### Biaxial strain in the (0001) plane as a control parameter for the mean nearest-neighbour distance of MoN (P6_3/mmc)

At which biaxial strain in the (0001) plane does the mean nearest-neighbour distance of MoN (P6_3/mmc) reach 2.179 Å, within 0.001 Å? This section answers the question with SevenNet-l3i5 calculations in SevenNet. Calculations are available only at -0.8, 0, +0.8 and +1.6 %.

At 0 %, the starting point, the value is 2.174 Å. It is known that stretching a crystal usually moves its atoms apart. Given a result that is too low, the search continued with +0.8 %, which gave 2.179 Å. This meets the target 2.179 Å within the tolerance, and no further run is needed.